### A survey of films with (111) faces for a target surface energy

There are 11 films with (111) faces to choose from, and the aim is a surface energy of 1.066 J/m², within 0.090 J/m². Each candidate's surface energy is computed separately at the PBEsol level in GPAW 26.7.0. The mean nearest-neighbour distance of every candidate is already known from previous calculations. The values are as follows.

| candidate | crystal structure | film | mean nearest-neighbour distance (Å) |
|---|---|---|---|
| Mg2Sn(111) | antifluorite | 11.7 Å | 2.865 |
| Li3As(111) | Cu3Au type | 6.8 Å | 2.674 |
| Cu2O(111) | Pn-3m | 7.4 Å | 1.841 |
| YIn3(111) | Cu3Au type | 7.9 Å | 3.153 |
| Sn(111) | fcc | 13.7 Å | 3.223 |
| CoSi2(111) | fluorite | 9.2 Å | 2.292 |
| Ru(111) | fcc | 6.5 Å | 2.603 |
| Nb(111) | bcc | 6.7 Å | 2.654 |
| Mn3Ge(111) | Cu3Au type | 8.3 Å | 2.482 |
| Cu(111) | fcc | 12.4 Å | 2.522 |
| LiCd(111) | Fd-3m | 3.8 Å | 2.790 |

Which candidate to try is decided with reference to films with (111) faces, for which earlier work shows that a larger mean nearest-neighbour distance is mostly accompanied by a lower surface energy. The calculation for Sn(111), the first candidate, yields 0.383 J/m². The next candidate, Mg2Sn(111), has a smaller mean nearest-neighbour distance, namely 2.865 Å, since the last result was too low. Its value is 0.515 J/m². As the result falls short of the target, the next candidate should have a smaller mean nearest-neighbour distance. Ru(111), with 2.603 Å, yields 2.658 J/m². A straight line through the last two results puts the target at a mean nearest-neighbour distance of about 2.798 Å. Of the remaining candidates, LiCd(111) comes nearest (2.790 Å), and it gives 1.055 J/m². The result agrees with the target of 1.066 J/m² to within the tolerance, so this crystal is the one required.